One candidate at a time, PBEsol+D3 calculations in SIESTA 5.4.2 are used to find which of 14 crystals of space group Fm-3m reaches a mean nearest-neighbour distance of 2.806 Å, to within 0.040 Å. The candidates are listed with their known mean atomic masses:

```
candidate   mean atomic mass (u)
Rb2SnF6                       45
Ag2SiF6                       40
Cs2AgSbCl6                    71
Ca6GeSnO2                     46
Ba2BiSbO6                     70
Li3Sb                         36
Rb2NaAlF6                     33
Cs2SnI6                      127
K6I3N                         63
Rb2SnBr6                      85
NaAsF6                        26
Rb2AlAuF6                     51
Rb2SnCl6                      56
K2SiF6                        24
```

Earlier results for crystals of space group Fm-3m show that those with a higher mean atomic mass mostly have a larger mean nearest-neighbour distance. This trend, which holds for crystals of space group Fm-3m, was used to guide the choice.

1. The first candidate is Rb2SnF6. Its mean nearest-neighbour distance comes out as 2.236 Å.
2. Since the result is too low, Cs2AgSbCl6 follows, its mean atomic mass being higher at 71 u. It gives 2.831 Å.

This matches the target within the tolerance, and the search ends with this crystal.